In this example we ask at which share of Ge replaced by Si the volume per atom of Ge (diamond) reaches 21.2 Å³, within 0.2 Å³. We answer the question with calculations using PBE in GPAW. It should be kept in mind that runs are possible at 0, 37.5, 50, 75 and 100 % and at no other settings.

We begin at 37.5 % and obtain 22.5 Å³. Because the value is too high and one run gives no sense of direction, we make a second run, at 0 %. This gives 24.0 Å³. A straight line through the last two results reaches the target at about 70 %. The nearest available setting is 75 %, which gives 21.3 Å³. This is within the tolerance of the target, so the search ends here after three runs.

The table below lists all the runs described above, in the order in which they were carried out.

| share replaced (%) | volume per atom (Å³) |
|---|---|
| 37.5 | 22.5 |
| 0 | 24.0 |
| 75 | 21.3 |